# Which pressure gives AlAg (Cmmm) the mean nearest-neighbour distance we want?

Calculations with PBE, run in Quantum ESPRESSO, are used here to find the pressure that brings the mean nearest-neighbour distance of AlAg (Cmmm) to 2.7018 Å within 0.0040 Å. Here the choice is restricted: a run can be set up at 0, 2.5, 5 and 10 GPa, but nowhere else.

Starting at 0 GPa, the calculation gives 2.7456 Å. The result so far is too high, and physics points the way: pressure usually brings the atoms closer together. Moving accordingly to 2.5 GPa gives 2.7230 Å. A linear estimate puts the target at about 4.8 GPa. With 5 GPa as the closest available setting, the calculation returns 2.7031 Å. With that, the target of 2.7018 Å is met within the tolerance after three runs.